# Biaxial strain in the (111) plane as a means of setting the strain normal to the plane of Cd4Te3Se (P-43m)

Using GPAW 26.7.0 at the PBE level, we search for the biaxial strain in the (111) plane at which the strain normal to the plane of Cd4Te3Se (P-43m) equals 0.4 % within 0.1 %. In the present work, only the settings -1, -0.5, +0.5 and +1 % were accessible to calculation.

The search starts at -1 % and returns 0.8 %. The current value is too high. As a crystal that is stretched in a plane usually gets thinner across it, the appropriate next setting is +0.5 %, for which the calculation returned -0.4 %. The straight line through the preceding two runs meets the target at roughly -0.50 %. At the nearest available setting, -0.5 %, the result is 0.4 %. This value lies within the tolerance, and the search therefore ends after three runs.